Which of 9 crystals of space group P-43m has an elastic constant C12 of 57.56 GPa, within 0.70 GPa? We calculate the elastic constant C12 with PBE+D3(BJ) in CP2K, one candidate at a time.

For each candidate, the volume per atom is already known from earlier calculations:

| candidate | volume per atom (Å³) |
|---|---|
| Ga4As3P | 22.4 |
| Al4AsP3 | 20.9 |
| GePb4C3 | 22.4 |
| Al4SbP3 | 22.2 |
| Al4Sb3As | 27.5 |
| Al4As3P | 22.2 |
| B4PN3 | 7.3 |
| GeSn4C3 | 19.3 |
| In4SbP3 | 28.0 |

Earlier results for crystals of space group P-43m show that those with a larger volume per atom mostly have a lower elastic constant C12, and this guides the choice of the next candidate.

The search starts with Ga4As3P, whose elastic constant C12 comes out as 49.82 GPa. A smaller volume per atom should raise the value, so we try Al4AsP3 (20.9 Å³) and find 62.20 GPa. Too high, so we pick a crystal with a larger volume per atom, namely Al4SbP3 at 22.2 Å³. It yields 57.62 GPa. That matches the target of 57.56 GPa, and the search stops after three runs.